Dependence of the minimum direct gap of Al2InAsP2 (P3m1) on the shear strain between [1-100] and [11-20]

At which shear strain between [1-100] and [11-20] does the minimum direct gap of Al2InAsP2 (P3m1) come to 1.084 eV, within 0.008 eV? I answered this with calculations using LDA in CP2K. Only 0, +1.12, +2.25 and +3.38 % can be used as settings.

At +3.38 %, the first calculation yields 0.932 eV. The value from the first run, taken at an end of the range, was too low. The settings left to try all lie on the same side of it. Of these, +2.25 % is next, with a result of 0.988 eV.

Drawing a straight line through the two most recent results puts the target at roughly +0.3 %. The nearest setting I can use is 0 %. It gives 1.088 eV. That is close enough to the target of 1.084 eV, and no further runs were needed.